A target maximum zone-centre phonon frequency without LO shift among crystals that contain lead

One candidate at a time, the maximum zone-centre phonon frequency without LO shift of 13 crystals that contain lead is calculated with PET-MAD-S 1.6 in UPET until one comes to 747 cm⁻¹ within 20 cm⁻¹.

Below is the mean nearest-neighbour distance of each candidate, taken from earlier calculations.

\begin{tabular}{lr}
\hline
candidate & mean nearest-neighbour distance (Å) \\
\hline
ZnSn2Pb3Se6 (P4mm) & 2.806 \\
Si5Pb3 (Cm) & 2.527 \\
ZnPbSeS (Pmm2) & 2.568 \\
Ge7Pb (Pmm2) & 2.503 \\
Mg2Zn3PbTe6 (P3m1) & 2.729 \\
SnPb6S7 (R-3m) & 2.976 \\
MoGePbO6 (P312) & 1.974 \\
YTaPb2F12 (C222) & 2.113 \\
AlPbS2F (P4/mmm) & 2.331 \\
Ga5GePb2 (P3m1) & 2.629 \\
Mg10TlPb (C2) & 3.176 \\
SnPbAs2 (P-6m2) & 2.818 \\
Zr2HfPb3S9 (Cmmm) & 2.574 \\
\hline
\end{tabular}

The choice is guided by earlier results for crystals that contain lead: where the mean nearest-neighbour distance is larger, the maximum zone-centre phonon frequency without LO shift is mostly lower. The first candidate is ZnSn2Pb3Se6, with a maximum zone-centre phonon frequency without LO shift of 208 cm⁻¹. Below target. Next is YTaPb2F12, whose mean nearest-neighbour distance is smaller, at 2.113 Å. It returns 620 cm⁻¹. That is too low. The next candidate has a smaller mean nearest-neighbour distance: MoGePbO6 (1.974 Å), which gives 737 cm⁻¹. That matches the target of 747 cm⁻¹ within the tolerance, so this is the crystal looked for, found after three runs.